## The mean nearest-neighbour distance of Si4GeSn2C5 (P3m1) as a function of biaxial strain in the (0001) plane

The task is to find the biaxial strain in the (0001) plane that brings the mean nearest-neighbour distance of Si4GeSn2C5 (P3m1) to 1.9879 Å within 0.0008 Å. To this end, calculations were performed with PBE in GPAW 26.7.0. The runs are restricted to -1.5, 0, +1.5 and +3 %, and no other settings are available.

The initial run was made at +1.5 % and produced 1.9939 Å. The value obtained so far is too high. Since stretching a crystal usually moves its atoms apart, the next run was made at 0 %, which gives 1.9877 Å.

The result is within the tolerance, so no further runs are required. Between the runs, an interpolation places the exact value of 1.9879 Å at about +0.05 %.